For AuBiAsCl (R3m), what number of layers gives a mean nearest-neighbour distance of 2.748 Å within 0.001 Å? Calculations with PBE+D3(BJ), done in VASP, will tell us. Keep in mind that the search is limited to the settings 1, 2, 3 and 4 layers, because runs can only be carried out at these.

At 2 layers, the starting point, the calculation yields 2.758 Å. The value is above the target. With only one point we cannot yet say in which direction to move, so we try 1 layer next and get 2.748 Å. This result meets the target within the tolerance, so we stopped the search at this point.